For LiCl (rock salt), we search for the share of Cl replaced by Br that brings the effective electron mass to 0.47 mₑ, within 0.01 mₑ. Each run uses r2SCAN in GPAW 26.7.0. Only the settings 0, 25, 50, 75 and 100 % are available for a run, and the search stays within them.

The first run, at 75 %, gives 0.39 mₑ. Too low, and with only one run we cannot yet choose a direction. At 25 %, the second run yields 0.44 mₑ. We continue in the same direction to 0 %, since the last step did not go far enough. The result is 0.47 mₑ. With this value inside the tolerance, no further run is needed.

All runs from the steps above appear in the table below, in the sequence in which they take place.

| share replaced (%) | electron mass (mₑ) |
|---|---|
| 75 | 0.39 |
| 25 | 0.44 |
| 0 | 0.47 |